At which thickness of a film with (11-20) faces does the electron affinity of Al2CO (P-6m2) come to 2.920 eV, within 0.020 eV? We answer this with calculations using PBEsol in Quantum ESPRESSO. The setup permits runs at 3.5, 5.2, 6.9 and 8.6 Å. No intermediate or further settings enter the calculation.

The first run, at 6.9 Å, gives 3.001 eV. We are above the target and do not yet know the direction, so we probe 8.6 Å. The result is 2.918 eV. This is close enough to the target of 2.920 eV, and the protocol ends after two runs.